The aim of this numerical experiment is to find the pressure at which the Fermi velocity of Ta (bcc) reaches 6.09 ×10⁵ m/s, within 0.02 ×10⁵ m/s, using PBE calculations in CP2K. The setup permits computations at 0, 4, 8 and 12 GPa, and no further settings are included in the series.

A first calculation at 0 GPa gives a value of 5.95 ×10⁵ m/s. With the first run placed at the outermost setting and its result below the target, every remaining candidate lies on one side. The next step is 8 GPa, and it gives 6.24 ×10⁵ m/s.

A straight line through the last two runs reaches the target at about 3.9 GPa. The nearest available setting is 4 GPa, and there the calculation gives 6.10 ×10⁵ m/s. That is close enough to the target, so the search stops at this point, having taken three runs.